Calculations with rev-vdW-DF2 in Quantum ESPRESSO 7.5 were used to find which of 11 crystals of space group R3m has a mean nearest-neighbour distance of 2.9266 Å, within 0.0200 Å. We calculated one candidate at a time.

The candidates and their known mean atomic mass are listed below.

\begin{tabular}{lr}
\hline
candidate & mean atomic mass (u) \\
\hline
Ge2Sb4Te5Se3 & 107.66 \\
SnPbAsP & 107.95 \\
SnAs2Te2Se2 & 97.39 \\
SrPbAsI & 124.16 \\
AuBiNCl & 113.85 \\
InBi3S6 & 93.41 \\
ScGeBiTe4 & 119.57 \\
Sb2Te2Se & 115.54 \\
Sc2Ge2Te5 & 97.02 \\
GeS & 52.34 \\
SnSb2Te2Se2 & 110.77 \\
\hline
\end{tabular}

The search is guided by a trend seen in earlier results for crystals of space group R3m. In these, a higher mean atomic mass is mostly accompanied by a larger mean nearest-neighbour distance.

The first candidate was Sc2Ge2Te5, with a mean nearest-neighbour distance of 2.8409 Å. Since the value was below the target, we chose a crystal with a higher mean atomic mass. The choice was Ge2Sb4Te5Se3, at 107.66 u, which gave 2.9191 Å. It is therefore the crystal that was looked for. The search required two runs.